The target was an effective hole mass of 1.70 mₑ, within 0.07 mₑ, among 12 crystals of space group P-3m1. Each candidate was calculated separately with PBE in VASP 6.6.1.

Values of the band gap, taken from earlier calculations, were available for all candidates and are listed below.

| candidate | band gap (eV) |
|---|---|
| SiGeO4 | 3.66 |
| K2ZrWCl6 | 0.42 |
| Mg2SnSe3 | 0.66 |
| NaLiAg2Te2 | 0.54 |
| Cs2RbPb3I9 | 1.48 |
| Rb3BrCl2 | 4.45 |
| YSc2BiO6 | 1.46 |
| Ti2SnPb3O9 | 2.29 |
| Mg2PbSe3 | 1.03 |
| LaYAl2O6 | 3.41 |
| Hf2GeO6 | 1.93 |
| LaGa2BiO6 | 2.23 |

Since earlier results for crystals of space group P-3m1 had mostly paired a larger band gap with a larger effective hole mass, this relation was used to pick the next candidate.

The first candidate, Mg2SnSe3, gave an effective hole mass of 0.29 mₑ.

Since the value was below the target, the search moved to a larger band gap with LaYAl2O6, at 3.41 eV, which gave 1.75 mₑ.

This crystal met the tolerance, and the search stopped after two runs.